We next determine the strain along [1-100] under uniaxial stress that gives CaSi2 (R-3m) a uniaxial stress of −2.767 GPa, within 0.300 GPa, through a series of PBEsol calculations in the unnamed code. Runs are available at -2.4, -1.2, +1.2 and +2.4 % and at no other settings.

At +2.4 %, the starting point, the result is 2.692 GPa. The value so far is too high. Since more stretching needs more tensile stress, the next run moved to −1.2 %, which gave −1.374 GPa. Following a straight line through the two most recent runs, we expect the target around −2.4 %. At −2.4 %, the nearest available setting, we obtain −2.786 GPa. The result falls within the tolerance, so this setting is the one we keep.